## Finding the pressure that gives Mg3Sb2 (P-3m1) the wanted mean nearest-neighbour distance

This page tracks a search: what pressure brings the mean nearest-neighbour distance of Mg3Sb2 (P-3m1) to 2.8774 Å, to within 0.0030 Å? The calculations use PBEsol in VASP. The workflow accepts only 0, 1, 2, 3 and 4 GPa as settings, so the answer has to come from this list.

We start at 3 GPa and get 2.8283 Å. The current value is too low. Physics tells us that pressure usually brings the atoms closer together. On that basis we pick 1 GPa next and get 2.8592 Å. The linear estimate from the last two runs points to about -0.2 GPa, so we run the nearest setting, 0 GPa, and get 2.8768 Å. The run at 0 GPa gives 2.8768 Å and so meets the target of 2.8774 Å.